Aim of this experiment: find, among 11 crystals that contain germanium, one with an elastic constant C44 of 21.06 GPa (tolerance 5.00 GPa). Method: MACE-MPA-0 in MACE, one candidate after the other. We begin from values obtained in earlier calculations. The formation energy of each candidate is shown below.

\begin{tabular}{lr}
\hline
candidate & formation energy (eV/atom) \\
\hline
Ta3Pt3SiGe2 (P-6) & -0.451 \\
Mn6SiGeC2 (P4/mmm) & -0.167 \\
ZrGeO4 (R-3m) & -2.312 \\
Si2GeSn2 (R3m) & 0.148 \\
Lu2Ge2O7 (Fd-3m) & -2.816 \\
Sr2OsGeO6 (Fm-3m) & -2.049 \\
Si4Ge7Sn3 (R3m) & 0.079 \\
Ge5Sn7 (P3m1) & 0.055 \\
MoSiGe (P4mm) & -0.312 \\
HfCo2Ge (P4/mmm) & -0.280 \\
Ni4SiGe3 (I4mm) & -0.237 \\
\hline
\end{tabular}

Earlier results for crystals that contain germanium show that those with a higher formation energy mostly have a lower elastic constant C44. This guides the choice of the next candidate. We start with Lu2Ge2O7 and obtain an elastic constant C44 of 103.66 GPa. We are above the target and go to a higher formation energy: the calculation for Ta3Pt3SiGe2, with a formation energy of -0.451 eV/atom, yields 101.93 GPa. The value exceeds the target. A candidate with a higher formation energy is Si2GeSn2 (0.148 eV/atom), and its result is 18.48 GPa. That meets the target of 21.06 GPa, so the search stops with this crystal.